# Finding the biaxial strain in the (001) plane at which HfTiSi4 (F222) reaches a given strain normal to the plane

For HfTiSi4 (F222), the biaxial strain in the (001) plane is sought at which the strain normal to the plane comes to 0.68 % within 0.07 %. The runs use PBEsol in VASP. Calculations are available only at the following settings: -2.4, -1.2, +1.2 and +2.4 %.

The run at −1.2 % comes first and gives 0.34 %.

Because a crystal that is stretched in a plane usually gets thinner across it and the value so far is too low, −2.4 % is the setting to try next. It gives 0.64 %.

The result meets the target of 0.68 % within the tolerance, so no further run is needed. The search took two runs.